We look for the thickness of a film with (110) faces that brings the band gap of GaP (zinc blende) to 1.78 eV, within 0.04 eV, using PBEsol calculations in VASP 6.6.1. We can compute the crystal only at 3.9, 7.7, 11.6 and 15.4 Å.

The first run, at 11.6 Å, gives 1.00 eV. That is too low, and one run does not show which way to go, so we try 7.7 Å. It gives 1.11 eV. The direction is right, the distance not yet. At 3.9 Å, the value is 1.75 eV. This one is within the tolerance, and the search finishes.

Here are all the runs, in the order they were made.

| thickness (Å) | band gap (eV) |
|---|---|
| 11.6 | 1.00 |
| 7.7 | 1.11 |
| 3.9 | 1.75 |